Our task is to find, among 13 crystals that contain tin, a crystal whose maximum zone-centre phonon frequency without LO shift is 678.95 cm⁻¹, within 20.00 cm⁻¹. Each candidate is calculated in turn with RPBE, using SIESTA.

We start from values of mean nearest-neighbour distance that were already calculated for every candidate:

\begin{tabular}{lr}
\hline
candidate & mean nearest-neighbour distance (Å) \\
\hline
SnPbO3 (cubic perovskite) & 2.2706 \\
SnO2 (P4\_2/nmc) & 2.0922 \\
Ni2AgSn (F-43m) & 2.7352 \\
SnSiO4 (Cmmm) & 1.8716 \\
Si3Sn (P-3m1) & 2.4544 \\
SnO2 (rutile) & 2.1229 \\
Ge2SnPb (P-4m2) & 2.7760 \\
Si3Sn (R3m) & 2.4528 \\
MgSnAs2 (R3m) & 2.6577 \\
Ba2SnPbO6 (Fm-3m) & 2.3212 \\
Li2AgSn (F-43m) & 2.8990 \\
Sn2SN2 (P6\_3/mmc) & 2.3331 \\
NbGe2Sn (P-4m2) & 2.6310 \\
\hline
\end{tabular}

To choose the next candidate, we use a trend seen in earlier results for crystals that contain tin: where the mean nearest-neighbour distance is larger, the maximum zone-centre phonon frequency without LO shift is mostly lower.

Starting with Ba2SnPbO6, we obtain 628.78 cm⁻¹. Too low, then, and so the next candidate should have a smaller mean nearest-neighbour distance. We take SnO2 (rutile) (2.1229 Å) and find 674.74 cm⁻¹. This is the crystal we were looking for, and the search ends here after two runs.